For MnFeCo5Pt (Pmmm), the strain along [001] under uniaxial stress is varied until the volume per atom is 11.50 Å³ within 0.01 Å³. All runs use SevenNet-0 in SevenNet 0.13.0. The available settings are limited to -3.6, -2.4, -1.2 and 0 %.

A first run at 0 % yields 11.59 Å³. The current value is too high. It is known that stretching a crystal usually gives it more volume. The next setting is therefore -1.2 %, giving 11.55 Å³. A linear estimate through the last two results gives about -2.7 %. Nearest available is -2.4 %: 11.50 Å³. That is close enough to the target, so the search stops here.